The question addressed here was at which pressure the volume per atom of AlIr (CsCl type) would equal 13.226 Å³ to within 0.020 Å³. It was answered with PBEsol calculations in Quantum ESPRESSO. The grid of settings comprised 0, 2.5, 5 and 10 GPa only.

At 5 GPa, the initial calculation yielded 13.102 Å³.

The result was too low. It is known that pressure lowers the volume per atom. The search therefore moved to 2.5 GPa, and this run gave 13.226 Å³. The run at 2.5 GPa gave 13.226 Å³, which met the target of 13.226 Å³.